Which biaxial strain in the (001) plane brings the volume per atom of InPd (CsCl type) to 18.276 Å³, give or take 0.020 Å³? The answer comes from PBE calculations in VASP. Results are available for 0, +1, +2 and +3 %, and nowhere in between.

The search opens with a run at 0 %, which gives 18.059 Å³. The value so far is too low. Since stretching a crystal usually gives it more volume, the next run uses +2 %, which gives 18.284 Å³. That result is close enough to 18.276 Å³, and the search stops after two runs. For exactly 18.276 Å³, interpolation between the runs gives a setting of about +1.93 %.